## Search over the biaxial strain in the (001) plane for a target mean nearest-neighbour distance in Al2Cu (I4/mcm)

We determine the biaxial strain in the (001) plane at which the mean nearest-neighbour distance of Al2Cu (I4/mcm) reaches 2.5084 Å within 0.0010 Å, using r2SCAN calculations in the unnamed code. Calculations are available only at the following settings: 0, +0.8, +1.6 and +2.4 %.

The search starts at 0 %, giving 2.5019 Å.

The result so far is too low. Given that stretching a crystal usually moves its atoms apart, +0.8 % is chosen next and yields 2.5084 Å.

The target of 2.5084 Å is thus reached within tolerance after two runs.